Aim: find the pressure at which Mg10GeBi (C2) has a lattice parameter c of 9.4167 Å, within 0.0100 Å. Method: MACE-MPA-0, run in MACE. The choice is restricted to 0, 1.5, 3 and 4.5 GPa.

The first run, at 0 GPa, gives 9.5980 Å.

So far the result is too high. It is known that pressure usually shortens the lattice parameters. The search therefore moves to 3 GPa, which gives 9.4235 Å. The result is within the tolerance. The search is complete after two runs.